Choosing the biaxial strain in its plane for a set minimum direct gap in MgSnSeS (single layer)

The task is to find the biaxial strain in its plane at which MgSnSeS (single layer) has a minimum direct gap of 1.59 eV, within 0.01 eV. The calculations use WC in FLEUR. Before these calculations, all crystal structures had been relaxed with PBEsol. Results can be obtained at 0, +0.75, +1.5 and +2.25 % only.

The first run is at 0 % and gives 1.73 eV. The first run used a setting at one end of the range. Its value was too high. Only settings on one side remain. The next run uses +1.5 %. It gives 1.59 eV. This matches the target of 1.59 eV within the tolerance. The search stops here.